## A worked example: pressure and the lattice parameter a of Sb2Te3 (R-3m)

Our question: at what pressure does the lattice parameter a of Sb2Te3 (R-3m) reach 4.049 Å, within 0.010 Å? We answer it with PBE+D3(BJ) calculations in VASP. We can only run the calculation at a fixed set of settings. These are 0, 2, 4 and 8 GPa.

Our starting point is 4 GPa. There the value is 4.171 Å.
We are too high at the moment. Recall that pressure usually shortens the lattice parameters. This points us to 8 GPa, which gives 4.045 Å.
This is within the tolerance, and the search ends. In total we made two runs.